# A target ionisation energy among films with (100) faces

Using CP2K at the optB88-vdW level, we looked for a crystal among 10 films with (100) faces whose ionisation energy is 5.719 eV, within 0.100 eV, one calculation at a time. The geometries used here come from an earlier relaxation with PBE. The band gap of each candidate is already known from earlier calculations:

| candidate | crystal structure | film | band gap (eV) |
|---|---|---|---|
| Na6PbO5(100) | I4mm | 7.8 Å | 0.15 |
| Cd2SnF6(100) | I4/mmm | 4.0 Å | 1.89 |
| Pt3Ge2(100) | Cmcm | 3.5 Å | 0.21 |
| Sr2ZnCdP2F2(100) | – | 8 Å, Cd at the surface | 0.43 |
| ZrHfO4(100) | I-4m2 | 4.0 Å | 4.21 |
| Sr2MgZnP2F2(100) | – | 8 Å, Mg at the surface | 0.72 |
| SrZnPF(100) | – | 8 Å, Zn at the surface | 1.20 |
| SiGe4(100) | C2/m | 17.4 Å, H-capped | 0.62 |
| ZnGeN2(100) | Pna2_1 | 5.5 Å | 1.46 |
| Cd4PbSe5(100) | Imm2 | 8.9 Å | 1.22 |

Going by earlier results for films with (100) faces, candidates with a larger band gap should mostly have a higher ionisation energy, so the choice is made on that basis.

For Sr2ZnCdP2F2(100), the first candidate, the ionisation energy is 3.731 eV. Since the value falls short, we chose Cd2SnF6(100), with a larger band gap of 1.89 eV, and obtained 6.364 eV. A linear estimate from the last two points suggests a band gap near 1.53 eV. The closest remaining candidate is ZnGeN2(100), at 1.46 eV, giving 5.906 eV. The last two results, taken on a straight line, point to a band gap near 1.28 eV. Next is Cd4PbSe5(100), closest at 1.22 eV. It gives 5.290 eV. No crystal was found. On the evidence gathered and the rule steering the search, the band gap ought to lie between 1.22 eV and 1.46 eV, and no untried candidate has a band gap in that range. The best result was ZnGeN2(100)'s, at 5.906 eV.